### Which biaxial strain in the (001) plane brings the band gap of Si3Ge3N8 (Imm2) to its target value

For Si3Ge3N8 (Imm2) we set out to find the biaxial strain in the (001) plane at which its band gap reaches 3.976 eV, within 0.020 eV, by calculation with PBE0@PBE in GPAW 26.7.0. Before these calculations, the crystal structures had been relaxed with r2SCAN. Only the settings 0, +1, +2 and +3 % were available for runs, and no values between them have been computed.

We began at 0 % and obtained 4.126 eV.

After the first run, made at an extreme of the range, came out too high, the direction of the search was fixed, and the following run at +2 % produced 3.982 eV.

That is close enough to the target of 3.976 eV, and no further runs were needed.